# Which of the iodine-doped crystals has the change in volume per atom we want?

Calculations with PBE in GPAW 26.7.0 are made one candidate at a time, to find which of 11 iodine-doped crystals has a change in volume per atom of 3.438 %, within 0.090 %.

As a starting point, here is the distance to the site's neighbours of each candidate from earlier calculations.

| candidate | crystal structure | defect | mean distance to neighbours (Å) |
|---|---|---|---|
| Pd2Te2SeS | Pm | I-doped, cell of 24 atoms | 2.795 |
| Na4AgCl5 | Immm | I-doped, cell of 30 atoms | 3.060 |
| Cd6Te2SeS3 | P3m1 | I-doped, cell of 36 atoms | 3.075 |
| MgZn5S6 | P3m1 | I-doped, cell of 36 atoms | 2.862 |
| Te2Se | C2 | I-doped, cell of 27 atoms | 3.225 |
| Pb2SeS | R-3m | I-doped, cell of 28 atoms | 3.349 |
| K2Te | antifluorite | I-doped, cell of 24 atoms | 3.757 |
| BaCd2TeC | P3m1 | I-doped, cell of 30 atoms | 3.465 |
| AlCuS2 | I-42d | I-doped, cell of 32 atoms | 3.007 |
| Zn2TeSe | P-4m2 | I-doped, cell of 32 atoms | 2.882 |
| MgZn2SeS2 | P3m1 | I-doped, +1.5% biaxial strain in the (0001) plane, cell of 24 atoms | 2.848 |

Among iodine-doped crystals, a larger distance to the site's neighbours has mostly gone together with a smaller change in volume per atom in earlier results, and that pattern guides the search.

To begin, I-doped Zn2TeSe is calculated. Its change in volume per atom is 2.121 %. Since the value is below the target, I-doped Pd2Te2SeS follows, its distance to the site's neighbours of 2.795 Å being smaller. It returns 3.435 %. This crystal fits, and the search ends here.